# Minimum direct gap of Sc4AlN5 (I4/m) as a function of strain along [001] under uniaxial stress

For Sc4AlN5 (I4/m), the strain along [001] under uniaxial stress is varied until the minimum direct gap is within 0.01 eV of 2.46 eV. The runs use GLLB-SC in GPAW 26.7.0. Before the present calculations, each structure was relaxed with PBEsol. The available settings are limited to -0.75, 0, +0.75 and +1.5 %.

A first run at 0 % yields 2.44 eV. This is below the target, and one run does not show which direction raises it, so a second run is made at +1.5 %. It gives 2.49 eV. The last two runs define a straight line that meets the target at about +0.60 %. Running at the nearest available setting, +0.75 %, gives 2.46 eV. With this result the target of 2.46 eV is met within the tolerance, after three runs in total.

The table below lists all runs described above in the order they were performed.

| strain (%) | minimum direct gap (eV) |
|---|---|
| 0 | 2.44 |
| 1.5 | 2.49 |
| 0.75 | 2.46 |